Using VASP 6.6.1 with PBEsol, we change the strain along [100] under uniaxial stress for PbTiO3 (P4mm) until its density lies within 0.02 g/cm³ of 7.95 g/cm³. Only -3.6, -2.4, -1.2 and 0 % are available as settings for the runs.

We start at 0 % and obtain 8.00 g/cm³. Since the first run, at an extreme setting, came out too high, the search can only move in one direction. −1.2 % is next and yields 7.92 g/cm³. Between the neighbouring settings −1.2 % and 0 % the result passes 7.95 g/cm³, yet both miss the tolerance. The nearer is −1.2 % at 7.92 g/cm³, and interpolating between them gives roughly −0.7 %.